**Finding the pressure that sets the linear thermal expansion coefficient at 300 K of ZnS (wurtzite)**

Which pressure brings the linear thermal expansion coefficient at 300 K of ZnS (wurtzite) to 3.83 ×10⁻⁶/K? We accept results within 0.20 ×10⁻⁶/K. Each run is done with VASP at the PBEsol level. Runs are only possible at 0, 2.5, 5 and 10 GPa.

Run 1 is at 0 GPa and gives 6.46 ×10⁻⁶/K. Run one sat at the edge of the available settings. The value it gave was too high. So the search can only move one way from here. Next up is 2.5 GPa, which gives 4.94 ×10⁻⁶/K. A straight line through the last two runs reaches the target at about 4.3 GPa. The nearest available setting is 5 GPa, which gives 3.71 ×10⁻⁶/K. This value is close enough to the target of 3.83 ×10⁻⁶/K. The search took three runs.